Using MACE-MPA-0 in MACE, we calculate the minimum optical phonon frequency of 12 crystals of space group Pmn2_1 that contain silicon one at a time until one reaches 52.3 cm⁻¹, within 2.0 cm⁻¹.

What we know beforehand is the mean atomic mass of every candidate, listed here:

```
candidate   mean atomic mass (u)
CoRuSiGe                      65
HfPtSi2                      107
WSiC2                         59
CoPtSi2                       78
TaNiSi2                       74
Ti2Pt2SiGe                    98
PtIrSi2                      111
Ti2Ni2SiGe                    52
NiPdSi2                       55
ZrNiSi2                       52
Pd2SiGe                       78
Zr2SiPb                      104
```

For crystals of space group Pmn2_1 that contain silicon, earlier results indicate that the mean atomic mass and the minimum optical phonon frequency mostly move in opposite directions, with a higher mean atomic mass going with a lower minimum optical phonon frequency. We let this guide the search.

Beginning with NiPdSi2, we find a minimum optical phonon frequency of 99.2 cm⁻¹. Since the result is above the target, we turn to a crystal with a higher mean atomic mass, namely HfPtSi2 (107 u). It gives 53.4 cm⁻¹. The search is thus finished after two runs, since this crystal is the one we set out to find.